# How the uniaxial strain along z controls the energy above the undeformed crystal of AlN (wurtzite)

In this exercise we ask at which uniaxial strain along z the energy above the undeformed crystal of AlN (wurtzite) reaches 4.1 meV/atom, within 0.5 meV/atom. We answer the question with PBE calculations in the unnamed code. The set of possible settings is fixed: runs can be made at +0.6, +1.2, +1.8 and +3 %, but not at any other value.

We begin with a run at +0.6 %, which gives 0.4 meV/atom. Since the value is too low and the energy rises as the crystal is deformed further, there is no need to test settings on the other side. The next run, at +1.2 %, produces 1.7 meV/atom. Since the last step helped but fell short, we take a further step to +1.8 %. The result is 3.8 meV/atom. That meets the target of 4.1 meV/atom: at +1.8 % the value is 3.8 meV/atom, and the search ends after three runs.